### Tuning the density of Ir (fcc) by biaxial strain in the (001) plane

At which biaxial strain in the (001) plane does the density of Ir (fcc) reach 22.9 g/cm³, within 0.1 g/cm³? I answer this question with calculations using r2SCAN in the unnamed plane-wave code. The available data are limited to the settings -1.5, 0, +1.5 and +3 %.

At +3 %, the starting point, the result is 21.7 g/cm³. The search has so far produced a value that is too low. As stretching a crystal usually lowers its density, the setting to try next is +1.5 %. Its result is 22.1 g/cm³. From the last two runs, a linear estimate puts the target at roughly -1.5 %. At -1.5 %, the nearest available setting, the result is 22.9 g/cm³. With this result inside the tolerance, no further runs are needed. The search took three runs.